Which of 11 crystals of two elements has a density of 5.42 g/cm³, within 0.20 g/cm³? The density is calculated with PBE+D3(BJ) in VASP, one candidate at a time. Each candidate comes with a known mean atomic mass:

```json
[
  {"candidate": "VN2", "structure": "I4/mcm", "mean atomic mass (u)": 26.3},
  {"candidate": "AlAs", "structure": "zinc blende", "mean atomic mass (u)": 51.0},
  {"candidate": "TlBr", "structure": "CsCl type", "mean atomic mass (u)": 142.1},
  {"candidate": "CO2", "structure": "I-42d", "mean atomic mass (u)": 14.7},
  {"candidate": "WS2", "structure": "P1", "mean atomic mass (u)": 82.7},
  {"candidate": "Li4S5", "structure": "P3m1", "mean atomic mass (u)": 20.9},
  {"candidate": "MnO", "structure": "wurtzite", "mean atomic mass (u)": 35.5},
  {"candidate": "PtS2", "structure": "C2/m", "mean atomic mass (u)": 86.4},
  {"candidate": "TiAs", "structure": "P4/mmm", "mean atomic mass (u)": 61.4},
  {"candidate": "CuO", "structure": "zinc blende", "mean atomic mass (u)": 39.8},
  {"candidate": "PN", "structure": "CsCl type", "mean atomic mass (u)": 22.5}
]
```

Earlier results for crystals of two elements show a pattern. Those with a higher mean atomic mass mostly have a higher density. That helps steer the search.

Starting with AlAs, we get 3.71 g/cm³. That is too low, so the next candidate should have a higher mean atomic mass. The choice is PtS2, whose mean atomic mass is 86.4 u. It gives 7.46 g/cm³. A linear estimate from the last two results points to a mean atomic mass near 67.1 u. The closest remaining candidate is TiAs, with 61.4 u. Its result is 5.51 g/cm³. That result is close enough to the target of 5.42 g/cm³. The search ends with this crystal.